Among 11 crystals of space group Pmm2 that contain tungsten, one with a Fermi velocity of 4.57 ×10⁵ m/s, within 0.04 ×10⁵ m/s, is sought. The Fermi velocity is calculated for one candidate at a time at the r2SCAN level with VASP. The mean nearest-neighbour distance of each candidate, as known from earlier calculations, is listed in the following table.

| candidate | mean nearest-neighbour distance (Å) |
|---|---|
| VWN2 | 2.1167 |
| NbPtIrW | 2.7636 |
| TaWSiC | 2.3110 |
| Pt2WMo | 2.7366 |
| WMoSiN | 2.2682 |
| NiPtW2 | 2.6871 |
| ZrWC2 | 2.2225 |
| PtIrRuW | 2.7047 |
| TaWC2 | 2.2164 |
| NbWC2 | 2.2113 |
| PtRuW2 | 2.7344 |

In previous results for crystals of space group Pmm2 that contain tungsten, the mean nearest-neighbour distance and the Fermi velocity tend to rise together, so a larger mean nearest-neighbour distance is taken to indicate a higher Fermi velocity when candidates are selected.

Calculation of the first candidate, PtIrRuW, gives 3.50 ×10⁵ m/s. As the result is too low, NbPtIrW is calculated next, its mean nearest-neighbour distance of 2.7636 Å being larger. It yields 4.59 ×10⁵ m/s. This result is within the tolerance, so this crystal was identified as the one sought.